Matching a required band gap within crystals that contain lithium

A band gap of 1.68 eV, to within 0.20 eV, is sought among 11 crystals that contain lithium. One candidate at a time is calculated with WC in GPAW 26.7.0. The crystal structures were relaxed beforehand with r2SCAN. Known values of the mean atomic mass are given for all candidates in the following table.

| candidate | structure | mean atomic mass (u) |
|---|---|---|
| LiIO3 | P6_3 | 36 |
| Li5TiAs2N | P4/mmm | 27 |
| Li14P2N6O3 | P-3 | 12 |
| Li4NiHg2Sn | R3m | 76 |
| Li4HfCO6 | C2 | 26 |
| Ba2Li2CS | P-6m2 | 55 |
| Li5MoAs2N | P4/mmm | 33 |
| RbLiH2 | P4/mmm | 24 |
| Li5ZrAs2N | P4/mmm | 32 |
| LiScO2 | I4_1/amd | 21 |
| LiGaO2 | I4_1/amd | 27 |

In earlier results for crystals that contain lithium, the mean atomic mass and the band gap mostly change in opposite directions: a higher mean atomic mass is accompanied by a smaller band gap. The choice of candidates follows this trend. A first calculation is made for Li5MoAs2N, giving 0.00 eV. As the value lies below the target, LiScO2 is selected, having a lower mean atomic mass of 21 u. It gives 3.85 eV. Too high a value calls for a higher mean atomic mass, and Li5ZrAs2N, with 32 u, is calculated next, yielding 0.00 eV. The value falls short of the target. Next, RbLiH2 is chosen for its lower mean atomic mass (24 u), and 1.76 eV is obtained. The crystal looked for is thus identified, its result matching the target of 1.68 eV.